**Share of Br replaced by Cl at which KH2Br3O (Pc) attains the wanted mean nearest-neighbour distance**

The share of Br replaced by Cl at which the mean nearest-neighbour distance of KH2Br3O (Pc) reaches 1.7810 Å within 0.0040 Å is sought. It is determined by PBEsol calculations with CP2K. Only 0, 33.3, 66.7 and 83.3 % are supported as settings for new runs.

Starting at 33.3 %, the result is 1.8285 Å. Too high. A second run at 0 % is needed to establish the direction and gives 1.8872 Å. The linear estimate based on the last two runs is 60 %. Taking the nearest available setting, 66.7 %, yields 1.7783 Å. The target of 1.7810 Å is thus met within the tolerance, and the search is concluded after three runs.